Finding the biaxial strain in the (001) plane that gives Ba3TiAl2O8 (Cm) a chosen in-plane stress

The aim here is an in-plane stress of 1.46 GPa for Ba3TiAl2O8 (Cm), to within 0.20 GPa, by adjusting the biaxial strain in the (001) plane. Each trial is a calculation with PBEsol in GPAW. It helps to keep in mind that the calculations cover just -1, -0.5, +0.5 and +1 %, and nothing beyond these settings.

We begin at -0.5 %, which gives -0.77 GPa. It is known that more stretching needs more tensile stress. Because the result obtained so far is too low, the next run uses +0.5 %, and it yields 0.73 GPa.

A straight line through the last two runs reaches the target at about +0.99 %. The nearest available setting is +1 %, which gives 1.44 GPa. The value now falls within the accepted range around the target, so the search is complete after three runs.